Selecting from crystals that contain fluorine by elastic constant C44

The aim is to find, among 9 crystals that contain fluorine, a crystal whose elastic constant C44 is 41.5 GPa to within 2.0 GPa. The elastic constant C44 was computed with PBEsol in the unnamed plane-wave code, one candidate at a time.

The following table lists the volume per atom of each candidate, taken from earlier calculations.

| candidate | volume per atom (Å³) |
|---|---|
| RePbF6 (R-3m) | 13.8 |
| BaGaBO3F2 (P-62c) | 12.2 |
| SrReF6 (R-3m) | 13.5 |
| LaTeF (P6_3mc) | 27.1 |
| CoPtF6 (R-3) | 12.4 |
| BaInBO3F2 (P-62c) | 13.1 |
| KZnF3 (cubic perovskite) | 13.3 |
| LiNbF3 (P6_3/mmc) | 17.4 |
| CaMnF6 (Fm-3m) | 16.5 |

For crystals that contain fluorine, earlier results indicate that the elastic constant C44 is mostly lower where the volume per atom is larger. The choice of candidates follows this trend. A first calculation for CoPtF6 gives 49.3 GPa. The value lies above the target. A crystal with a larger volume per atom is therefore next: RePbF6, whose volume per atom is 13.8 Å³. It gives 16.3 GPa. Fitting a straight line to the last two results gives a volume per atom of about 12.7 Å³ for the target. The next candidate is BaInBO3F2 (13.1 Å³), the nearest one remaining, which gives 31.8 GPa. Taken together, the results so far and the rule that guided the search place the wanted crystal at a volume per atom between 12.4 Å³ and 13.1 Å³. None of the candidates not yet computed falls within this interval, so the search ends here. The closest result was obtained for CoPtF6, at 49.3 GPa.